At what strain along [100] under uniaxial stress does the density of La2CoO4 (I4/mmm) come to 7.07 g/cm³, within 0.01 g/cm³? Calculations with PBE in VASP answer this. The available settings are limited to -2, -1, 0, +1 and +2 %.

Our first try is at 0 %, which gives 7.09 g/cm³. Our current value is too high, and stretching a crystal usually lowers its density. The search therefore moves to +2 %, which gives 7.03 g/cm³. A straight line through the last two runs reaches the target at about +0.7 %. The nearest setting available is +1 %, which gives 7.06 g/cm³. That is within the tolerance, so the search ends here.

The table below lists all the runs described above, in the order in which they were made.

| strain (%) | density (g/cm³) |
|---|---|
| 0 | 7.09 |
| 2 | 7.03 |
| 1 | 7.06 |